Search over share of Ge replaced by Si for MgGeN2 (Pna2_1). Target volume per atom: 10.905 Å³ within 0.060 Å³. Each run is a SevenNet-l3i5+D3(BJ) calculation in SevenNet 0.13.0. The choice is limited to 0, 25, 50, 75 and 100 %. Runs at other settings are not possible.

The search starts at 100 %, which gives 10.588 Å³. An extreme setting was used for the first run. The value it gave was too low. The search can only move one way from there. 75 % came next. It gave 10.891 Å³. This is close enough. The search is complete after two runs.